The in-plane stress of MgAl2C2 (P-3m1) as a function of biaxial strain in the (11-20) plane

For MgAl2C2 (P-3m1), we want the biaxial strain in the (11-20) plane at which its in-plane stress equals -2.481 GPa within 0.500 GPa. Runs with PBE+D3(BJ) in GPAW settle this. The settings available for the runs were -1.6, -0.8, +0.8 and +1.6 %, and no others.

The search begins at +1.6 %, with a result of 4.747 GPa. The value so far is too high. Since more stretching needs more tensile stress, the next setting should lie on the side that corrects this, so we try -0.8 %, which gives -2.568 GPa. With this result inside the tolerance, we can stop the search. From interpolation between the runs, exactly -2.481 GPa corresponds to roughly -0.771 %.